### Screening films that contain tellurium for a wanted ionisation energy

Here the search is over 8 films that contain tellurium for an ionisation energy of 5.33 eV, allowing 0.02 eV. The calculations are done one at a time with PBEsol+D3 in SIESTA 5.4.2. The table below lists the band gap of each candidate, as known from earlier calculations.

```
candidate	crystal structure	film	band gap (eV)
CdTe(110)	zinc blende	9.2 Å	1.6
Zn3Te2Se(11-20)	P3m1	8.5 Å	1.9
HgTe(10-10)	wurtzite	12.0 Å	0.9
HgCdTe2(100)	Pmn2_1	4.6 Å	2.3
ZnHg2Te3(010)	Imm2	6.9 Å	1.3
Hg5TeSe4(100)	I-4m2	8.8 Å	0.8
ZnTe(10-10)	–	7 Å, Te at the surface	1.9
Zn2TeSe(10-10)	–	7 Å, Se at the surface	2.1
```

To choose the next candidate, it helps that for films that contain tellurium a larger band gap has mostly gone with a higher ionisation energy in earlier results.

1. For the first calculation I took ZnHg2Te3(010). The result is 4.99 eV.
2. This is too low. Going to a larger band gap leads to Zn2TeSe(10-10), at 2.1 eV, which gives 5.80 eV.
3. The linear estimate from the last two results is a band gap of roughly 1.6 eV. CdTe(110), with 1.6 eV, is the closest of those left, and its result is 5.34 eV.

So this is the one, and the search ends after three runs.